### Which biaxial strain in the (001) plane gives the wanted strain normal to the plane for WSi2 (I4/mmm)

Target: a strain normal to the plane of -0.18 % for WSi2 (I4/mmm), within 0.04 %. The setting to vary is the biaxial strain in the (001) plane. All runs use PBE in GPAW 26.7.0. The search is limited to -1, -0.5, +0.5 and +1 %. Runs cannot be made at any other setting.

First run: at -0.5 %, the value is 0.18 %.

So far the result is too high. Since a crystal that is stretched in a plane usually gets thinner across it, the search moves to +1 %. That run gives -0.34 %.

The last two runs suggest, on a straight line, a setting of about +0.54 %. The nearest available one is +0.5 %. At +0.5 %, the value is -0.17 %.

This lies within the tolerance. The search took three runs.